The question for BaFeCoAs2 (I-4m2) is at which biaxial strain in the (001) plane its strain normal to the plane reaches 2.29 %, within 0.20 %. I am answering it with PBEsol calculations in VASP. My runs are restricted to -2, -1, +1 and +2 %.

My first calculation was at +1 %. The result is -1.10 %.
The value so far was too low. Since a crystal that is stretched in a plane usually gets thinner across it, I moved to -2 %, on the side this points to, and obtained 2.25 %.
That is close enough to the target of 2.29 %, and the search ends here.